A wanted density of states near the Fermi level and where to find it among crystals of space group R3m

Our task is to find, among 15 crystals of space group R3m, a crystal with a density of states near the Fermi level of 1.25 states/eV per atom, within 0.05 states/eV per atom. Each candidate is calculated in turn with PBEsol, using the unnamed plane-wave code.

The following table summarises the volume per atom for all candidates, as obtained in earlier calculations.

| candidate | volume per atom (Å³) |
|---|---|
| Ta2GaC | 14.0 |
| TaMoC2 | 13.1 |
| CuGeAsSe | 21.4 |
| Ga3InBAs5 | 21.9 |
| ZnSiSb2 | 27.3 |
| HfTiWC2 | 12.3 |
| Al4GaBiAs4 | 24.4 |
| HfTiC | 14.4 |
| Au2PCl | 21.6 |
| Si7Sn3 | 24.0 |
| Co3Ni3Ru | 10.9 |
| MnFeNiPt | 12.7 |
| FeCo3Ni3 | 10.5 |
| VWN | 11.1 |
| BaSn3O6 | 14.2 |

Earlier results for crystals of space group R3m show that those with a larger volume per atom mostly have a lower density of states near the Fermi level, and this guides our choice among the candidates. We start with Ga3InBAs5, whose density of states near the Fermi level comes out as 0.03 states/eV per atom. As the last result is too low, we pick FeCo3Ni3, whose volume per atom of 10.5 Å³ is smaller, and find 1.22 states/eV per atom. The result lies close enough to the target of 1.25 states/eV per atom, and this crystal is therefore the one sought.